Tuning the mean nearest-neighbour distance of HfMoN2 (P-3m1) through the biaxial strain in the (10-10) plane

The target for HfMoN2 (P-3m1) is a mean nearest-neighbour distance of 2.2325 Å, within 0.0009 Å. The setting to find is the biaxial strain in the (10-10) plane, and MACE-MPA-0 calculations in MACE are used for it. The available settings are -3, -2, -1 and 0 %, and no others.

A first run at -3 % comes out at 2.2274 Å.

The value so far is too low. Since stretching a crystal usually moves its atoms apart, the next setting to try is -1 %. It gives 2.2381 Å.

A linear estimate from the last two points puts the target near -2.0 %. We run the closest available setting, -2 %, and get 2.2322 Å.

That matches 2.2325 Å within the tolerance, so no more runs are needed.